The question was at which biaxial strain in the (001) plane the static permittivity of RbAuSe (Cmcm) would be 9.68, with a tolerance of 0.06. It was answered by runs with PBEsol in VASP. At no setting other than -2, -1, 0, +1 and +2 % was a run possible.

The search began at +2 %, where the calculation gave 8.58. The value from the first run was too low, and that run had already used a setting at the limit of the range. This left settings on one side only. The run with +1 % gave 8.66. The result had moved toward the target without reaching it, so 0 %, further in the same direction, was tried next and gave 8.82. The change was in the right direction but too small. A run further along, at -1 %, gave 9.13. A linear estimate from the last two runs gave about -2.8 %, and the calculation was therefore made at -2 %, the nearest setting, yielding 9.72. The target of 9.68 was thereby met within the tolerance, and the search ended after five runs.

Each of the runs described above appears in the table below, in the order in which it was made.

```
strain (%)  static relative permittivity
2                                   8.58
1                                   8.66
0                                   8.82
-1                                  9.13
-2                                  9.72
```